# Searching crystals that contain magnesium for a chosen band gap

We have 11 crystals that contain magnesium. We want one with a band gap of 4.8 eV, give or take 0.1 eV. Each candidate is calculated separately with WC in SIESTA 5.4.2.

The next table shows one known value per candidate. It is the formation energy, taken from earlier calculations.

```
candidate           formation energy (eV/atom)
MgGe3O4 (P2_1/m)                         -1.49
MgZnCdS3 (P3m1)                          -0.96
MgZnSiO4 (Cm)                            -2.32
MgHgPb2As4 (I-4)                          0.00
BaYMg4 (P-6m2)                           -0.06
MgPb2Br6 (P-3m1)                         -1.23
MgSiO3 (R32)                             -2.74
Mg2Zn2Te3Se (Pmm2)                       -0.63
Mg3Pb3Se2S4 (Cm)                         -1.04
Mg4ZnHgAs4 (P3m1)                        -0.47
MgZn2Cd2S5 (R3m)                         -0.86
```

Earlier results for crystals that contain magnesium show a trend. Those with a higher formation energy mostly have a smaller band gap. We use this to guide our choice.

We start with MgPb2Br6. The calculation gives 2.6 eV. The value lies below the target. The next candidate should have a lower formation energy. MgSiO3 has -2.74 eV/atom, and it gives 4.8 eV. That is a match. The crystal meets the target of 4.8 eV, and the search ends after two runs.